This memo sets out a search among 8 crystals that contain tantalum for a density of 6.950 g/cm³ within 0.100 g/cm³, calculating one candidate at a time with PBE in SIESTA. Known values of mean atomic mass for the candidates are as follows.

| candidate | mean atomic mass (u) |
|---|---|
| TaNbN (Cm) | 96.0 |
| TaNbMoSi6 (P222_1) | 59.8 |
| TaRe2 (CdI2 type) | 184.5 |
| TaVN2 (Imm2) | 65.0 |
| TiTaVC (R3m) | 72.9 |
| TaNbCN (Pmm2) | 75.0 |
| TaVN (P4/nmm) | 82.0 |
| TaNbWSi6 (I4mm) | 69.6 |

The selection draws on earlier results for crystals that contain tantalum, in which a higher mean atomic mass has mostly been accompanied by a higher density. Starting with TaNbCN, the density comes out at 11.026 g/cm³. Being too high, this points towards a lower mean atomic mass. The candidate TaNbMoSi6, with a mean atomic mass of 59.8 u, gives 6.924 g/cm³. That identifies the crystal sought. The search is complete after two runs.